Which of 14 crystals that contain bromine has a minimum direct gap of 1.6 eV, within 0.1 eV? The minimum direct gap is calculated with PBEsol in ABINIT 10.8.3, one candidate at a time. Known values of the formation energy, from earlier calculations:

| candidate | structure | formation energy (eV/atom) |
|---|---|---|
| RbIBr2 | P4/mmm | −0.9534 |
| Rb2K2Br2O | I4/mmm | −1.5382 |
| K3Mo2BrO7 | P6_3/mmc | −2.0604 |
| RbBr2Cl | P4/mmm | −1.1095 |
| RbLiBrF | R3m | −2.0861 |
| Rb2LiRhBr6 | P-3m1 | −1.3474 |
| RbLiIBr | R3m | −1.5766 |
| RbBr2F | P4/mmm | −1.4858 |
| Ag5BrCl4 | C2/m | −0.4190 |
| KPbIBrCl | Pmmm | −1.2595 |
| Cu2AgBr3 | I-4m2 | −0.3358 |
| CsBr | CsCl type | −1.8965 |
| RbBr | rock salt | −1.8673 |
| Rb2SnBr6 | Fm-3m | −1.3632 |

Earlier results for crystals that contain bromine suggest that a higher formation energy usually comes with a smaller minimum direct gap. The search uses this.

1. The first candidate is RbBr, with a minimum direct gap of 4.2 eV.
2. Since the value is too high, RbBr2Cl is tried next for its higher formation energy of −1.1095 eV/atom. It gives 1.6 eV.

A match. Search finished after two runs.